I looked for a mean nearest-neighbour distance of 2.4332 Å, within 0.0100 Å, among 13 crystals that contain sulfur. Each candidate was calculated in turn, using PBEsol in GPAW. The mean atomic mass is already known for every candidate. Here it is:

| candidate | mean atomic mass (u) |
|---|---|
| Li4TiS4 (I-42m) | 22.65 |
| SnS2 (rutile) | 60.94 |
| LiTa2AgS6 (Cmmm) | 66.91 |
| Sb2CS (R3m) | 71.90 |
| Li3NbTe3S (R3m) | 66.07 |
| Sr2VInS6 (Pmm2) | 53.34 |
| AlAgS2 (P3m1) | 49.74 |
| Sn2TeSeS2 (Pm) | 84.69 |
| Cs4Sn3S3 (Fmm2) | 98.40 |
| ZnPbS2 (P3m1) | 84.17 |
| Cd2Hg4Te3S3 (P3m1) | 125.51 |
| Cd4TeSeS2 (Amm2) | 90.04 |
| V4GaS8 (F-43m) | 40.77 |

For crystals that contain sulfur, earlier results show a clear trend. A higher mean atomic mass usually means a larger mean nearest-neighbour distance. So I picked candidates with that in mind.

First up was AlAgS2. The result was 2.3995 Å.

That is too low, so I picked a crystal with a higher mean atomic mass: Sr2VInS6, at 53.34 u. It gave 2.4430 Å.

That matches 2.4332 Å within the tolerance. This is the one. It took two runs.